# Selection of a crystal with a given mean nearest-neighbour distance from crystals that contain manganese

A mean nearest-neighbour distance of 2.39 Å, to within 0.02 Å, is sought among 12 crystals that contain manganese. One candidate at a time is calculated with LDA in GPAW.

For each candidate, the mean atomic mass is available in advance, as shown below.

| candidate | structure | mean atomic mass (u) |
|---|---|---|
| Sr2TiMnS6 | Fm-3m | 47.04 |
| MnPdSi | P-62m | 63.15 |
| MnCo2 | CdI2 type | 57.60 |
| Sr2TiMnO6 | P4/mmm | 37.40 |
| Mn2FePd3 | Cmmm | 80.83 |
| MnCrGa2 | Heusler | 61.59 |
| Mn3Cd2O8 | C2/m | 39.82 |
| MnIr | P4/mmm | 123.58 |
| TiNbMn4 | P6_3mc | 60.09 |
| MnFeNi4Pt2 | Pmmm | 91.96 |
| MnFe2 | CdI2 type | 55.54 |
| LaMn2BiSb | P3m1 | 115.91 |

For crystals that contain manganese, a larger mean nearest-neighbour distance has mostly been found together with a higher mean atomic mass in earlier results, and candidates are chosen on this basis.

A first calculation is made for MnPdSi, giving 2.42 Å. As the value lies above the target, TiNbMn4 is selected, having a lower mean atomic mass of 60.09 u. It gives 2.44 Å. For TiNbMn4, the rule of thumb fails, as the result departs from the target. Other factors besides the mean atomic mass must play a part, and the search proceeds. Since the result is too high, a lower mean atomic mass is required. The candidate MnFe2 (55.54 u) gives 2.39 Å. This crystal is accordingly taken as the one that was looked for, and no further crystals are examined.